Among crystals of two elements, a crystal with the wanted minimum direct gap

We search 14 crystals of two elements for a minimum direct gap of 1.893 eV, within 0.200 eV, and calculate the minimum direct gap for one candidate at a time with revPBE in SIESTA 5.4.2. The crystal structures come from an earlier relaxation with PBEsol.

The table below lists the known mean atomic mass of each candidate.

| candidate | mean atomic mass (u) |
|---|---|
| SnO2 (rutile) | 50.2 |
| SiO2 (P3_221) | 20.0 |
| MgTe3 (P-42_1m) | 101.8 |
| OsSi (P2_13) | 109.2 |
| PtS (P4_2/mmc) | 113.6 |
| Co3O4 (Fd-3m) | 34.4 |
| SiO2 (Ima2) | 20.0 |
| AlAs (wurtzite) | 51.0 |
| SiO2 (P4_12_12) | 20.0 |
| ZrO2 (P2_1/c) | 41.1 |
| SiO2 (P6_222) | 20.0 |
| Rh3O4 (Fd-3m) | 53.2 |
| Ga2O3 (C2/m) | 37.5 |
| Ge3N4 (P6_3/m) | 39.1 |

For crystals of two elements, earlier results link a higher mean atomic mass to a smaller minimum direct gap in most cases, and this guides the choice.

1. We start with PtS, whose minimum direct gap comes out at 0.417 eV.
2. With the result below the target, we turn to a lower mean atomic mass. The candidate MgTe3 has a mean atomic mass of 101.8 u and gives 0.716 eV.
3. A straight line through the last two results places the target at a mean atomic mass of about 55.3 u. Of the remaining candidates, Rh3O4 comes closest (53.2 u), and it gives 0.227 eV.
4. The rule of thumb fails for Rh3O4, whose result lies further from the target. Clearly the mean atomic mass does not tell the whole story, and the search goes on. With the result below the target, we turn to a lower mean atomic mass. The candidate Ga2O3 has a mean atomic mass of 37.5 u and gives 2.361 eV.
5. A linear estimate from the last two results points to a mean atomic mass of about 40.9 u. ZrO2 comes closest among those left, with 41.1 u, and gives 3.643 eV.
6. With ZrO2, the result moves the wrong way, contrary to the rule of thumb. This shows that more than the mean atomic mass matters, so we keep searching. With the result above the target, we turn to a higher mean atomic mass. The candidate AlAs has a mean atomic mass of 51.0 u and gives 1.925 eV.

The result falls within the tolerance, so this is the crystal the search is after.